### The minimum direct gap of BaHfAl2O6 (R32) as a function of pressure

The aim is to find, by calculation with PBE in VASP 6.6.1, the pressure for which the minimum direct gap of BaHfAl2O6 (R32) equals 3.29 eV within 0.01 eV. Calculations are available at 0, 3, 6 and 12 GPa and at no other settings.

We begin at 0 GPa, where the calculation yields 3.18 eV.

Too low a value from the first run, made at the end of the available range, leaves only one direction open. The next run therefore uses 3 GPa and gives 3.22 eV.

A straight line through the last two runs reaches the target at about 8.2 GPa. The nearest available setting is 6 GPa, which gives 3.25 eV.

Fitting a straight line to the last two runs gives an estimate of about 10.0 GPa for the target. With 12 GPa as the nearest available setting, the result is 3.32 eV.

The neighbouring settings 6 GPa and 12 GPa bracket the target of 3.29 eV, yet neither result lies within the tolerance. The closer of the two is 12 GPa, with 3.32 eV. A straight line between the two results reaches the target at about 9.4 GPa.